Finding the biaxial strain in the (0001) plane that gives Si7Sn3 (R3m) a chosen density

The density of Si7Sn3 (R3m) depends on the biaxial strain in the (0001) plane. We look for the biaxial strain in the (0001) plane that gives 3.69 g/cm³, within 0.01 g/cm³. For this we run MACE-MPA-0 calculations in MACE. The runs are limited to -0.75, 0, +0.75 and +1.5 %.

We begin with 0 %. This gives 3.72 g/cm³.

The result so far is too high. We know that stretching a crystal usually lowers its density. So the next run uses +0.75 %. It gives 3.69 g/cm³. The result agrees with 3.69 g/cm³ within the tolerance. The search ends after two runs.